### On the biaxial strain in the (010) plane required for a prescribed band gap of Ge2SiN4 (P2_1/m)

The target is a band gap of 2.9 eV for Ge2SiN4 (P2_1/m), within 0.1 eV. The corresponding biaxial strain in the (010) plane is located by a sequence of LDA calculations in CP2K. The crystal structures used here had previously been relaxed with PBEsol. The set of settings at which runs are possible is limited to 0, +1, +2 and +3 %.

The first run, at 0 %, gives 3.1 eV. The search began at an extreme of the available settings. The value obtained there was too high, which leaves only settings on one side. Of these, +1 % is taken next and gives 2.9 eV. With this result inside the tolerance, the search ends.